### Finding the strain along [1-100] under uniaxial stress that gives MgZn4O5 (P3m1) the wanted volume per atom

At which strain along [1-100] under uniaxial stress does the volume per atom of MgZn4O5 (P3m1) reach 11.877 Å³, within 0.006 Å³? To answer this, we ran PBEsol calculations in VASP. Keep in mind that results exist only at 0, +1, +2 and +3 %.

At 0 %, the first result is 11.858 Å³. The value so far is too low. Since stretching a crystal usually gives it more volume, the next setting to try is +1 %, which gives 11.890 Å³. Neither 0 % nor +1 % gives a result within the tolerance, although the target of 11.877 Å³ lies between them and no setting sits in between. The best available is +1 %, which gives 11.890 Å³. Drawing a straight line between the two results, the target would be reached at roughly +0.6 %.